This search looks for the pressure at which the density of SiGeN2O (Cc) equals 3.81 g/cm³, with a tolerance of 0.01 g/cm³. The calculations are done with PBE in VASP. The accessible settings are limited to 0, 2, 4 and 6 GPa.

Run one is made at 0 GPa and gives 3.65 g/cm³.

It is established that pressure raises the density. With the value so far too low, the search continues at 4 GPa. The result is 3.81 g/cm³. With the target at 3.81 g/cm³, the result falls within the tolerance. The search therefore stops.